# Volume per atom of Ga2S3 (Cc) as a function of share of Ga replaced by In

Calculations in VASP with PBEsol are used here. They should find the share of Ga replaced by In at which Ga2S3 (Cc) reaches a volume per atom of 23.671 Å³, within 0.200 Å³. Each run must use one of the listed settings. These are 0, 25, 50, 75 and 100 %.

At 75 %, the first run gives 24.794 Å³. The result is too high. One run says nothing about direction. So 25 % is tried. The result is 22.162 Å³. The linear estimate from the last two runs is 54 %. Nearest to that is 50 %, which gives 23.709 Å³. Close enough. The target of 23.671 Å³ is reached, and the search ends after three runs.